The aim is to find, among 8 crystals of three elements, one with a volume per atom of 11.48 Å³ to within 0.50 Å³. Each candidate is calculated in turn with TPSS in VASP.

The mean atomic masses of the candidates, known in advance, are:

| candidate | structure | mean atomic mass (u) |
|---|---|---|
| Pb2TeS | P4/mmm | 143.5 |
| InIrP | half-Heusler | 112.7 |
| Al4Sb3N | P-43m | 60.9 |
| Ga3InP4 | P3m1 | 56.0 |
| Al7GaN8 | Pmm2 | 23.2 |
| Na2BrCl | P4/mmm | 40.3 |
| SrTi3O6 | R32 | 32.7 |
| BaTiO3 | cubic perovskite | 46.6 |

Candidates are chosen using a trend seen in earlier results for crystals of three elements. Those with a higher mean atomic mass mostly show a larger volume per atom.

The first result, for Al7GaN8, is 10.68 Å³. The value is short of the target, so we pick SrTi3O6, whose mean atomic mass is higher at 32.7 u. The calculation gives 11.44 Å³. This crystal falls within the tolerance and is therefore the match. The search took two runs.